Crystals that contain oxygen: selection by mean nearest-neighbour distance

Among 14 crystals that contain oxygen, a crystal is sought whose mean nearest-neighbour distance is 2.11 Å, within 0.02 Å. Each candidate is calculated in turn with SevenNet-0, using SevenNet 0.13.0. For all candidates the mean atomic mass is known in advance, as listed here.

```json
[
  {"candidate": "NaLaZr2O6", "structure": "Cm", "mean atomic mass (u)": 44.03},
  {"candidate": "Ba3ZrTi2O9", "structure": "P-3m1", "mean atomic mass (u)": 49.53},
  {"candidate": "HfSi2GeO8", "structure": "C2", "mean atomic mass (u)": 36.27},
  {"candidate": "ZrHfTa2O8", "structure": "Pm", "mean atomic mass (u)": 63.30},
  {"candidate": "AgBiO2", "structure": "C2/m", "mean atomic mass (u)": 87.21},
  {"candidate": "TiSiO4", "structure": "P4_122", "mean atomic mass (u)": 23.32},
  {"candidate": "KGaSeO", "structure": "Pmm2", "mean atomic mass (u)": 50.95},
  {"candidate": "ZrHfSiO6", "structure": "P2", "mean atomic mass (u)": 43.75},
  {"candidate": "Cr3FeCo2O8", "structure": "R-3m", "mean atomic mass (u)": 32.69},
  {"candidate": "LiMg2Co3O8", "structure": "R3m", "mean atomic mass (u)": 25.74},
  {"candidate": "Sr2RuSnO6", "structure": "P4/mcc", "mean atomic mass (u)": 49.10},
  {"candidate": "La2PtSiO6", "structure": "P4/mmm", "mean atomic mass (u)": 59.70},
  {"candidate": "YCrO4", "structure": "I4_1/a", "mean atomic mass (u)": 34.15},
  {"candidate": "Ca2ZrHfO6", "structure": "I4/m", "mean atomic mass (u)": 44.59}
]
```

Within crystals that contain oxygen, earlier data show that crystals with a higher mean atomic mass mostly also have a larger mean nearest-neighbour distance. This is used to direct the search. The calculation for ZrHfSiO6, the first candidate, gives a mean nearest-neighbour distance of 1.78 Å. The result falls short of the target, so the search turns to a higher mean atomic mass. With ZrHfTa2O8, whose mean atomic mass is 63.30 u, the value is 2.05 Å. This is too low, so a crystal with a higher mean atomic mass is taken next: AgBiO2, whose mean atomic mass is 87.21 u. It gives 2.11 Å. With the target at 2.11 Å, this result is close enough, and the search concludes with this crystal.